### A survey of crystals of two elements in search of a wanted minimum direct gap

The task is to pick, from 13 crystals of two elements, a crystal with a minimum direct gap of 7.35 eV within 0.30 eV. We calculate the minimum direct gap with LDA (VWN) in FLEUR, one candidate at a time. Before these calculations, all structures were relaxed with PBE.

For each candidate, the mean atomic mass is known in advance, as listed here.

| candidate | mean atomic mass (u) |
|---|---|
| ZnTe (zinc blende) | 96 |
| CdTe (zinc blende) | 120 |
| BaSe (rock salt) | 108 |
| SiO2 (I4_1/amd) | 20 |
| SnO2 (I4_1/amd) | 50 |
| YF3 (ReO3 type) | 36 |
| AlAs (zinc blende) | 51 |
| CsBr (CsCl type) | 106 |
| Ga2O3 (P-3m1) | 37 |
| In2O3 (Ia-3) | 56 |
| BeO (zinc blende) | 13 |
| BeSe (P4_2/mnm) | 44 |
| GaN (zinc blende) | 42 |

Earlier results help here. Among crystals of two elements, those whose mean atomic mass is higher mostly have a minimum direct gap that is smaller, and this guides the choice. The search opens with SiO2, whose minimum direct gap is 6.41 eV. Being below the target, this points to a lower mean atomic mass, so we try BeO at 13 u. It yields 7.38 eV. This is the crystal we wanted, and the search ended after two runs.